The task is to determine the biaxial strain in the (0001) plane that brings the mean nearest-neighbour distance of ZnSiN2 (P3m1) to 1.805 Å, allowing a deviation of 0.001 Å. Each run is a PBE+D3 calculation in GPAW. Consider only 0, +1.2, +2.4 and +3.6 %, since runs at any other setting are not possible here.

We begin at 0 % and obtain 1.789 Å.

The current result is too low. It is known that stretching a crystal usually moves its atoms apart. The search therefore moves to +1.2 %, which gives 1.797 Å.

A linear estimate based on the last two runs gives about +2.4 %. At +2.4 %, the nearest available setting, the result is 1.805 Å.

This lies within the tolerance, and the search ends.